At what pressure does the minimum direct gap of CdS (zinc blende) come to 1.053 eV? A result within 0.008 eV is accepted, and each run is made with PBE in VASP. It is assumed that runs are possible at 0, 1, 2 and 4 GPa and at no other settings.

The search is begun at 4 GPa, where 1.178 eV is found. The first run is made at an extreme setting and yields a value that is too high. The remaining settings all lie on one side of it, so 2 GPa is chosen next. The result is 1.113 eV.

Drawing a straight line through the two most recent results places the target at about 0.2 GPa. The calculation is carried out at 0 GPa, the setting closest to this, giving 1.038 eV. The target is bracketed by the runs at 0 GPa and 2 GPa. At 1 GPa, which lies in between, a value of 1.076 eV is obtained. No setting meets the tolerance. The neighbouring settings 0 GPa and 1 GPa give results on either side of 1.053 eV, and the nearer of them, from 0 GPa, is 1.038 eV. Linear interpolation between the two places the target at about 0.4 GPa.